How the biaxial strain in the (0001) plane sets the mean nearest-neighbour distance of Ga3InTe2Se2 (P3m1)

The aim here is to find the biaxial strain in the (0001) plane at which Ga3InTe2Se2 (P3m1) has a mean nearest-neighbour distance of 2.5637 Å, give or take 0.0010 Å, using calculations with SevenNet-0+D3(BJ) in SevenNet. The choice is limited, as the calculations can be carried out only at -2.4, -1.6, -0.8 and 0 %.

Starting at −0.8 %, we obtain 2.5572 Å.
So far the value is too low. Since stretching a crystal usually moves its atoms apart, the next setting to try is 0 %, which gives 2.5641 Å.
The run at 0 %, with 2.5641 Å, meets the target, so we can stop after two runs.
Exactly 2.5637 Å would come at roughly −0.046 %, to judge by interpolating between the runs.